### Matching a set formation energy within a group of crystals of space group Aem2

Calculations with PBEsol in GPAW search 9 crystals of space group Aem2 for a formation energy of −0.1672 eV/atom, within 0.0200 eV/atom. One candidate is calculated at a time. The table lists the candidates with their known mean atomic mass.

```
candidate   mean atomic mass (u)
ZnGa2S4                     47.6
CdAg2GeSe4                  89.6
AlIn3AsP3                   67.4
TiZnCu2Te4                  93.8
LaLuMgO4                    57.5
GaIn3Sb3As                 106.8
CdAg2SnSe4                  95.3
CdAg2SiSe4                  84.0
MgAg2SiTe4                  97.3
```

For crystals of space group Aem2, earlier results link a higher mean atomic mass with a higher formation energy in most cases. The choice of the next candidate followed this rule.

The first calculation, for LaLuMgO4, gives −3.1763 eV/atom.

This is too low. A crystal with a higher mean atomic mass is next. This is MgAg2SiTe4, with a mean atomic mass of 97.3 u. It gives −0.1560 eV/atom.

This is the crystal that was looked for. No further crystals were checked.